This section records a search among 11 crystals of space group Pm that contain selenium for one with a band gap of 0.54 eV, within 0.10 eV. Each candidate was calculated in turn with PBEsol in GPAW 26.7.0.

The table below gives the known mean atomic mass of every candidate.

```json
[
  {"candidate": "GeSnPb2Se2S2", "mean atomic mass (u)": 103.48},
  {"candidate": "MgCdCu4Si2Se8", "mean atomic mass (u)": 67.43},
  {"candidate": "MgZn7Se8", "mean atomic mass (u)": 69.61},
  {"candidate": "Pb2TeSeO6", "mean atomic mass (u)": 71.70},
  {"candidate": "MgCd3Se2S2", "mean atomic mass (u)": 72.95},
  {"candidate": "Zn2Hg4Te3Se3", "mean atomic mass (u)": 129.40},
  {"candidate": "Ge4Te2SeS", "mean atomic mass (u)": 82.09},
  {"candidate": "Al2GaInSe6", "mean atomic mass (u)": 71.23},
  {"candidate": "Mg4Se3S", "mean atomic mass (u)": 45.77},
  {"candidate": "Mg3CdTe2Se2", "mean atomic mass (u)": 74.81},
  {"candidate": "Zn3CdTe2Se2", "mean atomic mass (u)": 90.21}
]
```

For crystals of space group Pm that contain selenium, earlier results indicate that a higher mean atomic mass mostly goes with a smaller value of band gap, and I chose the candidates with this in mind. My first calculation was for Al2GaInSe6. The result is 0.76 eV. The result lies above the target, so the next candidate was Mg3CdTe2Se2, with a higher mean atomic mass of 74.81 u. Its result is 1.15 eV. The result for Mg3CdTe2Se2 moved away from the target, against the rule of thumb, so the mean atomic mass is not all that counts. I continue the search. Since the result is too high, the next candidate has a higher mean atomic mass. I chose Zn3CdTe2Se2 (90.21 u), which gives 0.56 eV. So this is the crystal that the search was meant to find, reached after three runs.